At which biaxial strain in the (0001) plane does WMoTe2Se2 (P3m1) reach an effective electron mass of 0.83 mₑ, within 0.02 mₑ? This is determined by calculations with rev-vdW-DF2 in VASP 6.6.1. No runs are provided outside the set -2, -1, 0, +1 and +2 %.

The search starts at −2 %, which gives 0.48 mₑ. 0 % is run second. The first run used an extreme setting and gave too low a value, which leaves only settings on one side. The value for 0 % is 0.53 mₑ. The value moved toward the target but did not reach it, so +1 % is tried next. It gives 0.57 mₑ. The previous step was too small. Going further, to +2 %, gives 0.84 mₑ. That lies within the tolerance, so no further runs are made. Interpolating between the calculated points gives about +1.96 % for exactly 0.83 mₑ.

The runs described above are listed below in the order in which they were made.

| strain (%) | electron mass (mₑ) |
|---|---|
| −2 | 0.48 |
| 0 | 0.53 |
| 1 | 0.57 |
| 2 | 0.84 |